Target maximum gap near the Fermi level among phosphorus-doped crystals

The task is to find, among 10 phosphorus-doped crystals, a crystal with a maximum gap near the Fermi level of 0.8 eV, within 0.1 eV. Candidates are calculated one at a time with HSE06 in VASP 6.6.1. The distance to the site's neighbours of each candidate is known from earlier calculations and is listed below.

```
candidate  crystal structure                     defect  mean distance to neighbours (Å)
Mg8SiGe3               Pm-3m  P-doped, cell of 24 atoms                           2.7746
CuScO2              P6_3/mmc  P-doped, cell of 32 atoms                           1.9776
InAgSe2                I-42d  P-doped, cell of 40 atoms                           2.4750
Zr3GeO8                I-42m  P-doped, cell of 24 atoms                           2.5310
GeN2                    Pa-3  P-doped, cell of 24 atoms                           1.9848
Mg3BN3              P6_3/mmc  P-doped, cell of 56 atoms                           2.3157
In2O3                   R-3c  P-doped, cell of 30 atoms                           2.5714
PbTe               rock salt  P-doped, cell of 32 atoms                           3.1196
Al2O3                   R-3c  P-doped, cell of 40 atoms                           2.0836
Li3NbO4                I-43m  P-doped, cell of 32 atoms                           2.4407
```

Earlier results for phosphorus-doped crystals show that a larger distance to the site's neighbours mostly comes with a smaller maximum gap near the Fermi level. This trend guides the choice of candidates. The calculation for P-doped CuScO2, chosen first, gives a maximum gap near the Fermi level of 2.3 eV. With the result too high, the search turns to a larger distance to the site's neighbours. P-doped Li3NbO4, with 2.4407 Å, gives 1.8 eV. This is above the target, so the next candidate has a larger distance to the site's neighbours: P-doped Mg8SiGe3, with a distance to the site's neighbours of 2.7746 Å. It gives 0.3 eV. Drawing a straight line through the two latest results gives a distance to the site's neighbours of roughly 2.6633 Å. Among the candidates left, P-doped In2O3 (2.5714 Å) is closest and gives 0.8 eV. This matches the target within the tolerance, so this crystal is the one sought.